**Screening crystals that contain antimony for a target value of the Young's modulus**

From 10 crystals that contain antimony, a crystal is to be identified whose Young's modulus is 62 GPa, within 3 GPa. The Young's modulus is obtained one candidate at a time from r2SCAN calculations in VASP.

Earlier calculations give the following values of volume per atom for the candidates.

```
candidate              volume per atom (Å³)
CdSiSbAs (I2_12_12_1)                  27.1
Ga3SbAsP (P3m1)                        23.8
InSb (rock salt)                       28.2
MgNi2Sb (Heusler)                      14.3
Al3SbAs2 (P3m1)                        25.0
YSb (rock salt)                        30.0
GaB2SbAs2 (P3m1)                       18.2
Mg2Ge2SbAs2P (C2)                      25.5
In4Sb3P (Pmm2)                         32.7
In4SbAs2P (P-42m)                      29.4
```

The choice is guided by earlier results for crystals that contain antimony: where the volume per atom is larger, the Young's modulus mostly takes a smaller value.

Starting with Al3SbAs2, the calculated Young's modulus is 100 GPa.

The value is too high. Taking YSb next, whose volume per atom is 30.0 Å³ and thus larger, gives 99 GPa.

To lower the result, the search moves to a larger volume per atom: In4Sb3P, with 32.7 Å³, gives 63 GPa.

As this agrees with the target value of 62 GPa within the tolerance, this crystal is the one sought.